**Which of the crystals that contain sodium has the formation energy we want**

We're looking among 8 crystals that contain sodium for one with a formation energy of −2.82 eV/atom, to within 0.10 eV/atom. We work through them one by one, using PBEsol in VASP. For each candidate, the volume per atom is already known from earlier calculations, as shown in the table.

```
candidate           volume per atom (Å³)
NaAu2Sb (Heusler)                  19.75
NaTi2O4 (Pnma)                     10.35
NaCdP (P6_3mc)                     25.03
Na3AsS4 (P-43m)                    39.76
BaNa4S2I2 (P4/mmm)                 33.63
NaAg3F4 (Pm-3m)                    14.28
Na2AlCoO4 (C2/m)                    9.37
KNaTaNbO6 (F-43m)                  12.49
```

Looking at earlier results for crystals that contain sodium, we see that a larger volume per atom usually comes with a higher formation energy. That tells us where to look.

First up is NaAu2Sb: −0.16 eV/atom. Too high. Next is NaTi2O4, whose volume per atom is smaller at 10.35 Å³, and it gives −2.87 eV/atom. So this is the crystal we were looking for.